CaIrO3 (Cmcm): control of the volume per atom by variation of the share of O replaced by S

The question addressed here is which share of O replaced by S yields a volume per atom of 18.0 Å³ for CaIrO3 (Cmcm), within 0.4 Å³. It is answered by PBE calculations in VASP. Runs can be carried out at 0, 16.7, 66.7, 83.3 and 100 % and at no other settings.

At 0 %, a value of 11.7 Å³ is obtained. Since the value at the extreme setting used first was too low, the search was continued on the only remaining side, with 16.7 %. A value of 12.8 Å³ was obtained. The last two runs define a straight line that meets the target near 96 %. The closest setting that can be used is 100 %, which gives 18.9 Å³. The straight line through the two latest values crosses the target at roughly 88 %. Accordingly, 83.3 % is chosen as the nearest available setting, and 18.0 Å³ is obtained. The result therefore agrees with the target of 18.0 Å³ within the tolerance, so no further runs were made. In total, four runs were required.